# Searching films with (100) faces for a target work function

The work function of 15 films with (100) faces is calculated one by one with PBEsol in GPAW until one comes within 0.1 eV of 3.6 eV.

For each candidate, the mean nearest-neighbour distance is already known from earlier calculations and is given below.

| candidate | crystal structure | film | mean nearest-neighbour distance (Å) |
|---|---|---|---|
| MoSiGe(100) | Pnma | 12.4 Å | 2.521 |
| TaW2Mo2(100) | C2/m | 6.5 Å | 2.623 |
| HfNi2Si2(100) | I4/mmm | 7.4 Å | 2.339 |
| GaCoAgSb(100) | Pmn2_1 | 7.8 Å | 2.454 |
| ZrCuSiAs(100) | P4/nmm | 3.6 Å | 2.454 |
| YCuAsP(100) | P4/nmm | 7.6 Å | 2.464 |
| NbReGe4(100) | C2/m | 4.1 Å | 2.643 |
| AlCuAg(100) | I4mm | 7.8 Å | 2.553 |
| LuCoCuP2(100) | I-4m2 | 5.6 Å | 2.337 |
| CoIrGe2(100) | P2_1 | 9.5 Å | 2.382 |
| TaMnGe4(100) | C2/m | 16.5 Å | 2.602 |
| TaMo(100) | Cmmm | 11.2 Å | 2.680 |
| SrGa2CdPd(100) | P4/nmm | 6.6 Å | 2.689 |
| RuAs2(100) | Pnnm | 10.9 Å | 2.394 |
| NbAs(100) | I4_1md | 6.9 Å | 2.541 |

Since earlier results for films with (100) faces show that those with a larger mean nearest-neighbour distance mostly have a smaller work function, the mean nearest-neighbour distance of each candidate offered a guide to where its work function would lie.

The search starts with AlCuAg(100), which gives a work function of 4.2 eV. The result lies above the target. The next candidate therefore has a larger mean nearest-neighbour distance: SrGa2CdPd(100), at 2.689 Å, which gives 3.6 eV. This is the crystal sought, since its result meets the target of 3.6 eV.